### Finding a given work function within films with (100) faces that contain silicon

This search looks for a work function of 4.84 eV, within 0.03 eV, among 8 films with (100) faces that contain silicon, calculating one candidate at a time with PBE in Quantum ESPRESSO. For each candidate, the mean nearest-neighbour distance from earlier calculations is as follows:

| candidate | crystal structure | film | mean nearest-neighbour distance (Å) |
|---|---|---|---|
| CoNi2Si6(100) | I4/mmm | 3.8 Å | 2.28 |
| TiPtSiGe(100) | Pmn2_1 | 5.4 Å | 2.52 |
| Pd2SiGe(100) | Pmn2_1 | 8.7 Å | 2.45 |
| TaIrSi2(100) | Pmn2_1 | 6.2 Å | 2.46 |
| La2AlPtSi2(100) | Imm2 | 8.5 Å | 2.67 |
| TiSi2(100) | Fddd | 3.6 Å | 2.46 |
| ZrPtSi2(100) | Pmn2_1 | 8.2 Å | 2.55 |
| PdSi(100) | Pnma | 11.2 Å | 2.43 |

Within films with (100) faces that contain silicon, earlier results indicate that the work function is mostly smaller where the mean nearest-neighbour distance is larger. This guides which candidate comes next.

The search starts with Pd2SiGe(100), which gives 4.57 eV. A smaller mean nearest-neighbour distance should raise the result, so PdSi(100) (2.43 Å) follows and gives 4.85 eV. With this result, the crystal sought is found after two runs.